Let us find the pressure at which MgGeBiP (R3m) reaches a volume per atom of 22.8 Å³, to within 0.2 Å³. We try settings one at a time, calculating each with VASP at the PBE level. Keep in mind that results can be obtained for 0, 2, 4 and 8 GPa only, so those are the settings we can check.

At 0 GPa, the first calculation gives 26.4 Å³. With the result too high, we use a piece of physics: pressure lowers the volume per atom. That puts the next setting at 4 GPa, and the calculation gives 24.2 Å³. The last two runs define a straight line that meets the target at around 6.5 GPa. At 8 GPa, the closest setting, we get 22.8 Å³. The result falls within the tolerance, so the search is finished after three runs.